Among 10 crystals of three elements, which one has a mean nearest-neighbour distance of 2.87 Å, to within 0.02 Å? Candidates are calculated one after the other with PBEsol in VASP.

The table below gives the known mean atomic mass of every candidate.

| candidate | mean atomic mass (u) |
|---|---|
| SrCd2P2 (P-3m1) | 74.9 |
| ZnCuS2 (C2/m) | 48.3 |
| Sr2SnO4 (Cmce) | 51.1 |
| ZrHf2C3 (P2/m) | 80.7 |
| GaCN2 (P6_3/mmc) | 27.4 |
| AlInSe3 (Cc) | 75.7 |
| NaVS3 (R3c) | 34.0 |
| Y3ScS4 (Pm-3m) | 55.0 |
| Zn6Te5O (P31m) | 87.2 |
| NdAu2Sn2 (I4/mmm) | 155.1 |

The selection of candidates is guided by earlier results for crystals of three elements, in which a higher mean atomic mass mostly goes with a larger mean nearest-neighbour distance.

Sr2SnO4 is taken as the first candidate. The calculated mean nearest-neighbour distance is 2.15 Å. As the result is too low, a candidate with a higher mean atomic mass is taken next. For Zn6Te5O (87.2 u), the calculation gives 2.35 Å. Being below the target, this result points to a crystal with a higher mean atomic mass. NdAu2Sn2, whose mean atomic mass is 155.1 u, gives 2.88 Å. With this result the search is complete after three runs. The crystal matches 2.87 Å within the tolerance.